Tuning the work function of Nb2VMo3S12 (single layer) by biaxial strain in its plane

The work function of Nb2VMo3S12 (single layer) is to reach 5.97 eV, within 0.01 eV, by choice of the biaxial strain in its plane. Runs use PBE in the unnamed code. Runs are possible only at the following settings: -3, -1.5, 0, +1.5 and +3 %.

First run at 0 %: 6.01 eV.

The result lies above the target, and a single run gives no direction. The run at −1.5 % gives 5.97 eV.

That meets the target: −1.5 %, with 5.97 eV.